Here we have 13 sulfur-doped crystals, and we want the one whose maximum gap near the Fermi level is 1.3 eV, give or take 0.1 eV. The maximum gap near the Fermi level of each candidate gets calculated with PBEsol in VASP 6.6.1, one after the other. From earlier calculations we already know the change in volume per atom of each candidate:

```
candidate  crystal structure                                                            defect  change in volume (%)
MgSc2Se4            I4_1/amd                                         S-doped, cell of 28 atoms                −0.907
Ca3SbN                 Pm-3m                                         S-doped, cell of 35 atoms                −1.199
Ga3As2P                   Cm                                         S-doped, cell of 24 atoms                 0.287
Ca4Te3Se               Pm-3m                                         S-doped, cell of 32 atoms                −0.534
NaNO2                   Imm2                                         S-doped, cell of 32 atoms                 1.557
Zn2TeSe                   P2                                         S-doped, cell of 24 atoms                −2.888
GaInP2                 P-4m2                                         S-doped, cell of 32 atoms                 0.934
MnF2                P4_2/mnm                                         S-doped, cell of 24 atoms                 1.346
Sr2In2O5                Ima2                                         S-doped, cell of 36 atoms                 2.447
Al3As2P                 P3m1                                         S-doped, cell of 24 atoms                −0.388
PbF2                    R-3m  S-doped, −3% biaxial strain in the (111) plane, cell of 24 atoms                 4.355
LiF                rock salt                                         S-doped, cell of 32 atoms                 8.699
LaBN2                    P-1                                         S-doped, cell of 24 atoms                 3.667
```

So for sulfur-doped crystals, earlier results say the change in volume per atom and the maximum gap near the Fermi level mostly rise together. A larger change in volume per atom tends to mean a larger maximum gap near the Fermi level, and we pick on that basis. The first candidate is S-doped MgSc2Se4, and it gives 1.0 eV. This undershoots. The search turns to S-doped Al3As2P, whose change in volume per atom is larger at −0.388 %. The result is 1.0 eV. Below the target. Next is S-doped GaInP2, whose change in volume per atom is larger at 0.934 %, giving 0.8 eV. Here the rule of thumb fails, since S-doped GaInP2 ends up further from the target, so something besides the change in volume per atom plays a part. To bring the result up, we pick a crystal with a larger change in volume per atom, namely S-doped NaNO2 (1.557 %), and obtain 1.3 eV. So this is the crystal we were looking for.